### Adjusting biaxial strain in the (001) plane to reach a target mean nearest-neighbour distance for FeHSe2 (Pnnm)

To identify the biaxial strain in the (001) plane giving a mean nearest-neighbour distance of 1.8831 Å (tolerance 0.0007 Å) for FeHSe2 (Pnnm), we performed PET-OMat-S calculations in UPET at several settings. Runs are available at 0, +0.8, +1.6 and +2.4 % and at no other settings.

A calculation at +1.6 % gives a value of 1.8918 Å. Because stretching a crystal usually moves its atoms apart, a result that is too high points towards +0.8 %. The calculation at that setting gives 1.8873 Å. A straight line through the last two runs reaches the target at about +0.05 %. The nearest available setting is 0 %, which gives 1.8827 Å. With the target of 1.8831 Å now matched within the tolerance, the search ends after three runs.